## Tuning the volume per atom of NbMo3C2N2 (P3m1) by biaxial strain in the (0001) plane

This study addressed the biaxial strain in the (0001) plane required for a volume per atom of 10.83 Å³ in NbMo3C2N2 (P3m1), within 0.03 Å³. The volume per atom was calculated with r2SCAN using the unnamed code. Only the settings 0, +1.2, +2.4 and +3.6 % were available for the calculations.

A first calculation was performed at 0 % and yielded 10.43 Å³. The result was too low, so the next setting was taken on the side indicated by the relation that stretching a crystal usually gives it more volume. +1.2 % was then calculated, giving 10.63 Å³.

A straight line through the last two runs reached the target at about +2.4 %. The nearest available setting, +2.4 %, gave 10.82 Å³. The target of 10.83 Å³ was thus met within the tolerance, and no further runs were made.

Each run reported above appears in the table below, listed in the order in which it was made.

| strain (%) | volume per atom (Å³) |
|---|---|
| 0 | 10.43 |
| 1.2 | 10.63 |
| 2.4 | 10.82 |